### LaFeSi (P4/nmm): finding the pressure that gives the wanted lattice parameter c

This entry records a search over pressure for LaFeSi (P4/nmm). The target is a lattice parameter c of 6.536 Å, within 0.040 Å, and each run is an r2SCAN calculation in the unnamed code. The available runs cover 0, 5, 10 and 15 GPa and nothing in between.

The run at 0 GPa comes out at 7.238 Å.

At this point the value was too high, and it is known that pressure usually shortens the lattice parameters. Following that, I tried 10 GPa, which gave 6.640 Å.

I go further in the same direction, to 15 GPa, and obtain 6.511 Å.

That is close enough, so no further runs were needed.

Below is the full set of runs mentioned above, from first to last.

| pressure (GPa) | c (Å) |
|---|---|
| 0 | 7.238 |
| 10 | 6.640 |
| 15 | 6.511 |